# Finding a target mean nearest-neighbour distance among crystals of two elements

Which of 15 crystals of two elements has a mean nearest-neighbour distance of 2.809 Å, within 0.080 Å? I calculate the mean nearest-neighbour distance with revPBE+D3(BJ) in CP2K 2026.2, one candidate at a time.

Below is the mean atomic mass of all candidates, known before the search.

```
candidate         mean atomic mass (u)
SiO2 (rutile)                    20.03
AlN (rock salt)                  20.49
Rb3Bi (Fm-3m)                   116.35
RbBr (CsCl type)                 82.69
Ag2O (Pn-3m)                     77.25
MgF2 (Imma)                      20.77
As2Te3 (C2/m)                   106.53
Ge11Sn5 (P3m1)                   87.03
In2Se3 (P3m1)                    93.31
Ga2O3 (R-3c)                     37.49
InN (wurtzite)                   64.41
ZnTe (wurtzite)                  96.49
LuB2 (P6/mmm)                    65.53
SrCa (Pmmn)                      63.85
MgF2 (Pa-3)                      20.77
```

Earlier results for crystals of two elements show that those with a higher mean atomic mass mostly have a larger mean nearest-neighbour distance. I use this to choose the next candidate. I start with SiO2. The calculation gives 1.765 Å. This is too low, so I take a crystal with a higher mean atomic mass next: LuB2, whose mean atomic mass is 65.53 u. It gives 2.092 Å. Since the value is too low, I move to ZnTe, whose mean atomic mass is higher at 96.49 u. The result is 2.625 Å. From a linear estimate through the last two results, I expect the target near a mean atomic mass of 107.18 u. The closest remaining candidate is As2Te3, at 106.53 u. It yields 2.755 Å. So this crystal is the one I wanted, and I stop here.